## Finding the shear strain between [0001] and [1-100] at which Ti3V2C2N3 (R3m) reaches a target mean nearest-neighbour distance

Calculations with LDA in VASP 6.6.1 are used to find the shear strain between [0001] and [1-100] at which the mean nearest-neighbour distance of Ti3V2C2N3 (R3m) equals 2.0119 Å within 0.0020 Å. Runs are restricted to 0, +1.8, +3.6 and +5.4 %, and the search is confined to these settings.

Starting at 0 %, the result is 2.0619 Å. The search began at the limit of the available settings, and the result there was too high. With only one direction left open, the next run took +1.8 % and returned 2.0459 Å. A linear estimate puts the target at roughly +5.6 %, so the next run is at +5.4 %, the closest setting. It gives 2.0127 Å. This is within the tolerance. The search is complete after three runs.

Taken together, the runs form the sequence shown in the table below, from first to last.

| strain (%) | mean nearest-neighbour distance (Å) |
|---|---|
| 0 | 2.0619 |
| 1.8 | 2.0459 |
| 5.4 | 2.0127 |